Which of the 11 crystals of space group P-6m2 has a Fermi velocity of 4.53 ×10⁵ m/s, to within 0.10 ×10⁵ m/s? The Fermi velocity is calculated for one candidate at a time with TPSS in VASP. Structural relaxation was carried out separately, using PBE, before the properties were calculated.

For all candidates, the mean atomic mass is available in advance:

```
candidate	mean atomic mass (u)
HfTaN2	96.9
VMoN2	43.7
TaWN2	98.2
HfVN2	64.4
MgCuO2	30.0
TaRuN2	77.5
TaInS2	90.0
HfNbN2	74.9
TaMoN2	76.2
TiMoN2	43.0
RuMoN2	56.3
```

In earlier results for crystals of space group P-6m2, crystals whose mean atomic mass is higher mostly have a Fermi velocity that is higher as well. This trend steers the search. The search starts with HfTaN2. Its Fermi velocity comes out at 4.89 ×10⁵ m/s. The result lies above the target. We therefore move to a lower mean atomic mass and try TaInS2 (90.0 u), which gives 4.97 ×10⁵ m/s. Unexpectedly, TaInS2 moves the result away from the target, indicating that more than the mean atomic mass is at work. Further candidates are therefore calculated. As the value exceeds the target, a crystal with a lower mean atomic mass is chosen next. This is TaMoN2, at 76.2 u, and the result is 4.62 ×10⁵ m/s. The value is close enough to 4.53 ×10⁵ m/s, so this is the crystal required.